Among 12 crystals of space group Immm, we want one with an effective hole mass of 1.063 mₑ, accepting a deviation of up to 0.050 mₑ. The candidates are run one by one with r2SCAN in the unnamed code.

For each candidate, the band gap is known from previous calculations, as listed below.

```
candidate,band gap (eV)
Li2Ag2SO,1.5
CsO,2.1
Sc4GaN5,0.8
YSc4N5,0.4
SiSnPb2O8,0.4
Ti2GeSnO8,2.0
Ba3SrO8,2.9
SrCd2O3,0.5
Mg3Te2Se,1.1
Sc4InN5,1.0
SrZn2O3,1.9
YSc2N3,0.4
```

Earlier results for crystals of space group Immm show that those with a larger band gap mostly have a larger effective hole mass. We use this to guide the choice of candidates. We started with YSc2N3, which gives 0.367 mₑ. Since the value is too low, we picked Mg3Te2Se, which has a larger band gap of 1.1 eV. The result is 0.512 mₑ. This falls short of the target. A candidate with a larger band gap is needed, and SrZn2O3, with a band gap of 1.9 eV, gives 1.039 mₑ. This crystal meets the target within the tolerance, so no further candidates were needed after three runs.